**Selecting a crystal with a target mean nearest-neighbour distance from crystals that contain silicon**

The aim is to identify, among 13 crystals that contain silicon, one with a mean nearest-neighbour distance of 1.908 Å within 0.030 Å, and to this end the candidates are calculated one at a time with r2SCAN in the unnamed plane-wave code. Each candidate's mean atomic mass is available beforehand and is given in the following table.

| candidate | mean atomic mass (u) |
|---|---|
| PtIr2RuSi8 (Pmm2) | 75.4 |
| NiPt5SiGe3 (Amm2) | 128.0 |
| LaIr3Si2 (P6/mmm) | 128.6 |
| NbMoSi4 (C2/m) | 50.2 |
| YSi2 (R-3m) | 48.4 |
| Y3Si5N9O (Pbcm) | 30.5 |
| Si4PbC5 (P3m1) | 38.0 |
| WMoSiGe (Pmm2) | 95.1 |
| Ge2SiN4 (Pm) | 32.8 |
| TiCo2Si2 (I4/mmm) | 44.4 |
| ZrHfW2Si4 (Pm) | 93.7 |
| Ir4SiGe (P-6m2) | 144.9 |
| Ti3Mo3Si4 (Amm2) | 54.4 |

Earlier results for crystals that contain silicon show that those with a higher mean atomic mass mostly have a larger mean nearest-neighbour distance, and this trend guides the choice of candidates.

1. The search opens with Y3Si5N9O, for which the mean nearest-neighbour distance comes to 1.812 Å.
2. Because the value is below the target, TiCo2Si2 is tried next, since its mean atomic mass of 44.4 u is higher. It returns 2.321 Å.
3. A linear estimate based on the last two results suggests a mean atomic mass of about 33.1 u. Of the remaining crystals, Ge2SiN4 (32.8 u) lies nearest to this, and its result is 1.782 Å.
4. From a straight line through the last two results, the target should correspond to a mean atomic mass of roughly 35.5 u, and the nearest remaining candidate, Si4PbC5 with 38.0 u, gives 1.904 Å.

The search therefore ends with this crystal, which matches the target of 1.908 Å after four runs.